This record follows a search for the pressure that brings the change in volume per atom of LiHgB2C2 (P-3m1) to -2.62 %, within 0.30 %. All runs used PBE+D3(BJ) in VASP 6.6.1. Keep in mind that runs exist for 2, 4, 6 and 8 GPa only.

We start at 8 GPa, which gives -7.92 %. The first run was made at an extreme setting, and the result was below the target. Only one side of the range is left to try. With 4 GPa the value is -4.45 %. A straight line through the two latest points meets the target at roughly 1.9 GPa, so the next run is at the nearest available setting, 2 GPa. It yields -2.42 %. This is within the tolerance, so the search stops here.